# How the biaxial strain in the (10-10) plane changes the minimum direct gap of Zn3HgS4 (P3m1)

The target is a minimum direct gap of 0.747 eV for Zn3HgS4 (P3m1). A deviation of up to 0.020 eV is acceptable. We change the biaxial strain in the (10-10) plane and calculate with PBEsol in Quantum ESPRESSO 7.5. Only the following settings can be chosen for a run: -2, -1, 0, +1 and +2 %.

The first run is at 0 %. It gives 0.798 eV. This value is too high. One run does not tell us which way to go. So we make a second run at -2 %, which gives 0.836 eV.

A straight line through the two latest points crosses the target at roughly +2.7 %. So we go to +2 %, the nearest setting. This gives 0.606 eV. The target lies between the results at 0 % and +2 %. So we try +1 %, which lies between them. It gives 0.702 eV. The search ends without a match. The target is 0.747 eV. It lies between the results for 0 % and +1 %, which are neighbouring settings. Neither result is within the tolerance. +1 % comes closest, with 0.702 eV. By linear interpolation, the target would be reached at about +0.5 %.